Finding the pressure that gives AlBN2 (Pmm2) a chosen band gap

For AlBN2 (Pmm2), the task is to find the pressure at which the band gap equals 2.999 eV to within 0.006 eV. The runs below are r2SCAN+D3(BJ) calculations done in VASP. The set of allowed settings is limited to 0, 1, 2 and 4 GPa.

At 0 GPa, the first run gives a value of 2.926 eV.

The first run was made at an extreme setting, and the result was below the target. This leaves settings on one side only. We therefore try 2 GPa next and obtain 2.995 eV.

That is close enough to 2.999 eV, and no further runs are needed.